Using PBEsol in VASP, we searched for the biaxial strain in the (0001) plane giving a mean nearest-neighbour distance of 2.241 Å for Ce2SnPbO6 (R3), to within 0.001 Å. The search was limited to the settings for which runs were possible, namely 0, +1, +2 and +3 %.

Starting at +2 %, we obtained 2.234 Å. The result fell short of the target. To find the direction, a second run followed at +3 %, which gave 2.223 Å.

A linear estimate from the last two runs put the target near +1.4 %, so we ran at +1 %, the closest setting available. It gave 2.241 Å. It was within the tolerance, so the search stopped there.